## Which share of Au replaced by Pt gives NbAu2 (P6/mmm) the required distance to the site's neighbours

We search for the share of Au replaced by Pt that brings the distance to the site's neighbours of NbAu2 (P6/mmm) to 2.8286 Å within 0.0005 Å, using PBEsol in the unnamed code. The available runs cover 0, 3.12, 5.56 and 8.33 % and no settings in between.

A first calculation at 8.33 % returns 2.8274 Å. The first run takes the outermost setting and undershoots the target. With settings available on one side only, 3.12 % comes next and produces 2.8289 Å.

This lies within the tolerance around the target of 2.8286 Å, so the search stops after two runs. Interpolating the results gives about 4.16 % for exactly 2.8286 Å.